The question here is at which biaxial strain in the (001) plane the density of ZrTi3Si4 (Pm) comes within 0.01 g/cm³ of 4.66 g/cm³. I answered it with PBEsol calculations in VASP. The answer has to come from runs at 0, +1.2, +2.4 and +3.6 %, as I cannot run at any other setting.

The first run, at 0 %, gives 4.72 g/cm³.

The current value is too high. From physics, stretching a crystal usually lowers its density. The next setting is therefore +1.2 %, and there the value is 4.66 g/cm³.

This is within the tolerance, so I ended the search here.